For Al2PN (P3m1), we look for the thickness of a film with (11-20) faces that gives an ionisation energy of 5.00 eV within 0.03 eV, using revPBE calculations in Quantum ESPRESSO 7.5. We take the crystal structures as relaxed with PBE and do not relax them again. Runs are possible only at 3.5, 5.2, 7 and 8.7 Å, and the search therefore stays within this set.

The first run, at 7 Å, gives 5.25 eV. We are above the target and do not yet know the direction, so we probe 3.5 Å. The result is 5.63 eV. The last step goes the wrong way, so we move to 8.7 Å, on the other side. It gives 5.00 eV. The result meets the target of 5.00 eV within the tolerance, so the search stops here.